We want to find the biaxial strain in the (001) plane that brings the mean nearest-neighbour distance of Si2N2O (Cmc2_1) to 1.6693 Å, within 0.0005 Å. The mean nearest-neighbour distance is calculated with MACE-MPA-0, using MACE 0.3.16. Runs are possible at -3, -2, -1 and 0 % and at no other setting.

A first run at 0 % gives 1.6767 Å. The value so far is too high. Since stretching a crystal usually moves its atoms apart, the next run moves to -1 %, which gives 1.6726 Å. The straight line through the last two points crosses the target at about -1.8 %. Running at -2 %, the closest available setting, gives 1.6693 Å. With this result inside the tolerance, the search for 1.6693 Å is complete after three runs.